Out of 10 crystals that contain chromium, the aim was to find one with a volume per atom of 14.7 Å³, allowing 0.3 Å³. Candidates were calculated one after another with PBE+U in VASP. The known mean atomic mass of each candidate is given below.

```
candidate     structure  mean atomic mass (u)
Ba5V3Cr2O14          P1                  48.6
Li2Cr3FeO8           Cc                  25.3
BaNb2Cr2O9       Cmc2_1                  40.8
Sr4VCr6O16         Imm2                  35.9
LiCr2AgO4      P6_3/mmc                  35.3
Na3Cr6Ag2O12        P-1                  34.3
Rb2Cr2Sb2O7        C2/m                  48.5
V2Cr2Cu2O11        C2/m                  29.9
CsCrCoO4           Pmmn                  44.0
BaCr7O12           Im-3                  34.7
```

Among crystals that contain chromium, earlier results showed that the volume per atom was mostly larger where the mean atomic mass was higher. The search followed this trend.

A first run was made for BaNb2Cr2O9, giving 13.8 Å³. The value lay below the target, so the search moved to a higher mean atomic mass. For Rb2Cr2Sb2O7, with 48.5 u, the calculation gave 20.7 Å³. A straight line through the last two results put the target at a mean atomic mass of about 41.8 u. Of the remaining candidates, CsCrCoO4 came nearest, at 44.0 u, and gave 14.6 Å³. This crystal fell within the tolerance, so the search was complete after three runs.